### Finding the right biaxial strain in the (111) plane for a chosen in-plane stress in Mn2ZnTe4 (spinel)

The aim is to find the biaxial strain in the (111) plane that gives Mn2ZnTe4 (spinel) an in-plane stress of 1.2 GPa, within 0.1 GPa. This is worked out with a series of calculations using PBE in GPAW 26.7.0. Only -1.5, -0.75, +0.75 and +1.5 % are available as settings for the runs.

The first run, at -0.75 %, gives -0.6 GPa.
With the current value too low, we can use a simple physical fact. More stretching needs more tensile stress. Following this, the search moves to +1.5 % and obtains 1.2 GPa.
With this result inside the tolerance, the search is complete after two runs.